Calculations with PET-MAD-S 1.6 in UPET 0.3.1 search 9 crystals of space group P6_3mc that contain phosphorus for a formation energy of −0.445 eV/atom, within 0.010 eV/atom. One candidate is calculated at a time.

The table lists the candidates with their volume per atom. The values come from earlier calculations.

```
candidate,volume per atom (Å³)
NaHgP,25.4
AlGa2P3,20.4
LiAlPBr,24.7
LiAlPF,13.4
Ga3As2P,21.9
LiAlPI,26.4
NaZnP,21.9
Al5PC3,13.2
LiAlPCl,23.0
```

Among crystals of space group P6_3mc that contain phosphorus, a larger volume per atom mostly goes with a higher formation energy, according to earlier results. The search made use of this.

LiAlPI is calculated first. Its formation energy comes out as −0.235 eV/atom.

This lies above the target. A smaller volume per atom is needed. LiAlPCl has 23.0 Å³ and gives −0.348 eV/atom.

A straight line through the last two results puts the target at a volume per atom of about 20.1 Å³. Of the remaining candidates, AlGa2P3 comes nearest, with 20.4 Å³. It gives −0.586 eV/atom.

The value is too low. The search moves to a larger volume per atom. Ga3As2P, with 21.9 Å³, gives −0.448 eV/atom.

This crystal is the one sought. The search needed four runs in total.